What share of Se replaced by S brings the band gap of Bi3SbSe6 (single layer) to 1.022 eV, within 0.002 eV? This was settled by calculations with r2SCAN, using VASP. All structures used here had first been relaxed with PBEsol. Only 0, 8.3, 41.7 and 100 % are available as settings for these runs.

The search was started at 100 %, where 1.155 eV was obtained.
Since the first run already used an extreme setting and its value came out too high, the search could only continue in one direction. The next run was made at 8.3 %, which gave 1.028 eV.
The step brought the value closer, but not close enough, so 0 % was tried next, further in the same direction. It gave 1.023 eV.
This lies within the tolerance, and the search was stopped after three runs.